## A search over the pressure for a desired lattice parameter a in TaNb2N3 (C2/m)

This section seeks the pressure for which TaNb2N3 (C2/m) attains a lattice parameter a of 13.4517 Å, allowing a deviation of 0.0100 Å. The lattice parameter a is calculated with PBEsol using Quantum ESPRESSO 7.5. Runs were possible at 0, 5, 10 and 15 GPa only, and the discussion below is confined to these settings.

A first run is made at 0 GPa, yielding 13.5238 Å. At 10 GPa, the calculation gives 13.3858 Å. This setting was selected because the preceding value was too high and because pressure usually shortens the lattice parameters.

Linear estimation from the two latest runs suggests a setting of about 5.2 GPa. The nearest available choice, 5 GPa, is calculated next and yields 13.4541 Å. The result agrees with the target of 13.4517 Å to within the tolerance, so no further runs are required.

For reference, the following table lists every run in the sequence in which it was performed.

| pressure (GPa) | a (Å) |
|---|---|
| 0 | 13.5238 |
| 10 | 13.3858 |
| 5 | 13.4541 |